### Screening crystals of space group P-6m2 that contain nitrogen by density

Goal of this workflow: among 11 crystals of space group P-6m2 that contain nitrogen, find one whose density is within 0.400 g/cm³ of 13.023 g/cm³. The candidates are calculated one at a time in UPET at the PET-OMat-S level.

To guide the choice, here is the known mean atomic mass of each candidate.

| candidate | mean atomic mass (u) |
|---|---|
| Ti2CN | 30.44 |
| ZrTa4N5 | 88.51 |
| Sc2CuSiN4 | 29.70 |
| InB3N4 | 25.41 |
| TaMoN2 | 76.23 |
| W4Mo3N7 | 80.09 |
| CrWN2 | 65.96 |
| RuWCN | 77.73 |
| Ta2WMoN4 | 87.21 |
| TaMo2N3 | 69.15 |
| ZnSnN2 | 53.03 |

Previous results for crystals of space group P-6m2 that contain nitrogen show density mostly increasing with mean atomic mass, so the candidates are chosen with that in mind.

The first candidate is TaMoN2, and its density comes out at 12.052 g/cm³. Since we fell short, the next choice is W4Mo3N7, with a higher mean atomic mass of 80.09 u. Its result is 12.928 g/cm³. The result lies within the tolerance, which makes this crystal the answer.